Calculations with PBE in VASP 6.6.1 are carried out at several settings of strain along [010] under uniaxial stress in order to determine where the mean nearest-neighbour distance of MnCoNi2 (Pmmm) reaches 2.4744 Å, within 0.0005 Å. Calculations are available only at the following settings: -0.75, 0, +0.75 and +1.5 %.

The search begins at 0 %, where the result is 2.4813 Å.

This is too high. Since a single run does not show in which direction to move, a second run is made at +1.5 %, giving 2.4746 Å. This is sufficiently close to 2.4744 Å, and the search concludes at this point.